Task: find the strain along [010] under uniaxial stress at which Ge2N2O (Cmc2_1) has a transverse strain of 0.18 % ± 0.02 %, using PBEsol in VASP. Runs can be done only at -2, -1, +1 and +2 %.

A first calculation at -2 % yields 0.25 %. The value so far is too high. Since a crystal that is stretched in one direction usually shrinks across it, the next setting is +1 %, which gives -0.14 %. The linear estimate from the last two runs is about -1.5 %, so the next run is at -1 %, the closest available setting: 0.13 %. Neither -2 % nor -1 %, two neighbouring settings, gives a result within the tolerance, although 0.18 % lies between their results. -1 % comes closest with 0.13 %. The interpolated setting is about -1.4 %.